We wish to know the biaxial strain in the (001) plane at which the density of ZrTa2Mo3C6 (P2/m) comes to 10.097 g/cm³, give or take 0.010 g/cm³. Calculations with PBEsol, carried out in VASP, will settle the question. Only the settings 0, +0.8, +1.6 and +2.4 % can be computed. Intermediate values are not available.

A first calculation at 0 % yields 10.390 g/cm³. As the current value is too high and stretching a crystal usually lowers its density, the search moves to +0.8 %. This gives 10.290 g/cm³. Drawing a straight line through the two most recent results, we expect the target near +2.34 %. We therefore run at +2.4 %, the closest setting to hand, and obtain 10.100 g/cm³. That result is close enough to the target of 10.097 g/cm³, and the search ends after three runs.